At which share of Ge replaced by Si does the formation energy of Ge3N4 (I-43d) come to -0.98 eV/atom, within 0.05 eV/atom? This is answered with calculations in the unnamed code, using r2SCAN. Runs can be carried out at 0, 33.3, 50, 83.3 and 100 % and at no other settings.

A first calculation at 100 % yields -1.18 eV/atom.

The first run was made at a setting at one end of the range, and its value was too low, so only settings on one side remain. The next run therefore uses 83.3 %, which gives -1.00 eV/atom. The result lies within the tolerance. The search took two runs in total.